This section determines the biaxial strain in the (0001) plane required for GeTe (R3m) to reach a band gap of 0.29 eV within 0.01 eV. All runs were performed in GPAW 26.7.0 at the PBEsol level. Runs can be carried out at -1.5, -0.75, 0, +0.75 and +1.5 % and at no other settings.

The search was started at 0 %, where a value of 0.38 eV was obtained. As the result lies above the target and the trend is not yet known, a second point was calculated at +1.5 %, with the result 0.45 eV. Joining the last two results by a straight line puts the target at roughly −1.93 %. At −1.5 %, the nearest available setting, the result was 0.18 eV. As the results at −1.5 % and 0 % fall on either side of the target, −0.75 % was calculated next and gave 0.29 eV. This lies within the tolerance, and the search was completed.

The following table collects every run described in this section, ordered as they were made.

| strain (%) | band gap (eV) |
|---|---|
| 0 | 0.38 |
| 1.5 | 0.45 |
| −1.5 | 0.18 |
| −0.75 | 0.29 |